### Search over biaxial strain in the (001) plane for a target mean nearest-neighbour distance of CsCdF3 (cubic perovskite)

We look for the biaxial strain in the (001) plane that brings the mean nearest-neighbour distance of CsCdF3 (cubic perovskite) to 2.399 Å, to within 0.001 Å, with rSCAN calculations run in GPAW. No setting other than -1, 0, +1 and +2 % can be run.

The first run, at 0 %, gives 2.416 Å. So far the result is too high, and stretching a crystal usually moves its atoms apart. The search therefore moves to -1 % and obtains 2.400 Å. The result is close enough to 2.399 Å, and the search ends here.